Finding the biaxial strain in the (001) plane that gives TaNbAs2 (Imm2) a chosen strain normal to the plane

This section looks for the biaxial strain in the (001) plane at which TaNbAs2 (Imm2) has a strain normal to the plane of 2.587 %. A deviation of 0.300 % is allowed. The calculations use PBEsol in SIESTA. We were limited to runs at -2.4, -1.2, +1.2 and +2.4 %.

The search begins at +1.2 %. Here the result is -1.155 %. So far the result is too low. Since a crystal that is stretched in a plane usually gets thinner across it, the next setting should be -1.2 %. The run with -1.2 % gives 1.326 %.

Following a straight line through the last two points, the target lies near -2.4 %. The next run is therefore at -2.4 %. It gives 2.717 %. This is within the tolerance. The search is complete.

The next table summarizes the runs. Each row is one run, in the order it was made.

```
strain (%)  normal strain (%)
1.2                    -1.155
-1.2                    1.326
-2.4                    2.717
```